Finding the biaxial strain in the (001) plane at which BaTiO3 (cubic perovskite) reaches a target density

Target: a density of 6.275 g/cm³ (tolerance 0.010 g/cm³) for BaTiO3 (cubic perovskite), to be reached by adjusting the biaxial strain in the (001) plane. Method PBEsol, code VASP 6.6.1. Calculations are limited to -1.2, 0, +1.2 and +2.4 %.

The first run, at +1.2 %, gives 6.082 g/cm³. Because stretching a crystal usually lowers its density, a value that is too low calls for a move toward -1.2 %. That run gives 6.276 g/cm³.

That meets the target of 6.275 g/cm³. Search complete. By interpolation, the setting for exactly 6.275 g/cm³ is about -1.19 %.